### Looking among crystals of space group P-4m2 for a given mean nearest-neighbour distance

We want to find, among 10 crystals of space group P-4m2, a crystal whose mean nearest-neighbour distance is 2.394 Å, allowing 0.020 Å. The mean nearest-neighbour distance is calculated for one candidate after another with MACE-MPA-0+D3(BJ) in MACE. Each candidate's mean atomic mass is known in advance. Here they are.

| candidate | mean atomic mass (u) |
|---|---|
| GaInAs2 | 84 |
| ZnCdSe2 | 84 |
| MgCdSe2 | 74 |
| Al2GaInP4 | 45 |
| Al2GaInN4 | 37 |
| YScN2 | 40 |
| NbAlO4 | 31 |
| Zn2SeS | 60 |
| GaAl3N4 | 26 |
| HfTiO4 | 48 |

For crystals of space group P-4m2, earlier results suggest that where the mean atomic mass is higher, the mean nearest-neighbour distance is mostly larger as well. That points us toward the next candidate.

1. First we calculate GaAl3N4 and obtain 1.898 Å.
2. Too low. The next candidate, Zn2SeS, has a higher mean atomic mass of 60 u and gives 2.382 Å.

With this crystal the target of 2.394 Å is met, and the search ends after two runs.